## Finding the biaxial strain in the (001) plane that gives YSc2In3N6 (Cm) a chosen volume per atom

At which biaxial strain in the (001) plane does the volume per atom of YSc2In3N6 (Cm) come to 13.01 Å³, within 0.03 Å³? We determine this with MACE-MPA-0 in MACE 0.3.16. Calculations are possible at -2.4, -1.2, 0, +1.2 and +2.4 % and at no intermediate or further settings.

The first run, at 0 %, gives 12.84 Å³.

The value so far is too low. Since stretching a crystal usually gives it more volume, the next run moves to +1.2 %, which gives 13.02 Å³.

This lies within the tolerance of the target, so the search ends.

By interpolation, we estimate that exactly 13.01 Å³ lies at about +1.13 %.